Adjusting the shear strain between [001] and [110] to reach a target mean nearest-neighbour distance in SnO2 (rutile)

The task was to determine the shear strain between [001] and [110] that brings the mean nearest-neighbour distance of SnO2 (rutile) to 2.057 Å within 0.001 Å. I used r2SCAN in VASP for this. As it stands, we can compute results at 0, +1.5, +3 and +4.5 % and at no other settings.

The calculation at 0 %, the first of the series, gave 2.062 Å. With the extreme setting of the first run giving too high a result, every remaining candidate lay on a single side of it. Of these, +1.5 % was tried next, and the calculation returned 2.061 Å. This was a step in the right direction but not a sufficient one, so I went on to +3 %. It gave 2.057 Å. As this is within the tolerance, no further runs were needed. The search took three runs in total.